# Finding the share of Se replaced by S that gives Se (Pm-3m) a set bulk modulus

Target: a bulk modulus of 84 GPa for Se (Pm-3m), within 1 GPa. Calculations with r2SCAN+D4 in VASP 6.6.1 search over share of Se replaced by S. Only the settings 0, 25, 75 and 100 % are available for runs.

The first run, at 0 %, gives 80 GPa. The first run sat at the edge of the settings and fell short. Only one side is left to try. 25 % comes next and yields 84 GPa. That is close enough to 84 GPa, within tolerance, so no further run is made.